Calculations with LDA (VWN) in FLEUR are made one candidate at a time to find which of 10 crystals that contain germanium has a minimum direct gap of 2.50 eV, within 0.08 eV. Structural relaxation preceded these calculations and was carried out with PBEsol.

The mean atomic mass of each candidate is already known and is listed below.

```
candidate	structure	mean atomic mass (u)
TiGe2SnO6	P4mm	41
Ge3TeSeS	I4mm	76
CsGeI2Br	Cm	108
Hf3GeO8	R-3	61
ScAuGe	half-Heusler	105
TiGe	zinc blende	60
HfGe3O8	Immm	44
HfNiGe	half-Heusler	103
GeSn3O8	R-3	46
GeTeO4	Cmmm	44
```

Earlier results for crystals that contain germanium show that a higher mean atomic mass mostly comes with a smaller minimum direct gap. This trend guides the choice of candidates.

Candidate 1 is GeTeO4, and the result is 1.64 eV. The result is too low. The next candidate, TiGe2SnO6, has a lower mean atomic mass (41 u) and gives 2.46 eV. This lies inside the tolerance, which identifies this crystal as the one sought.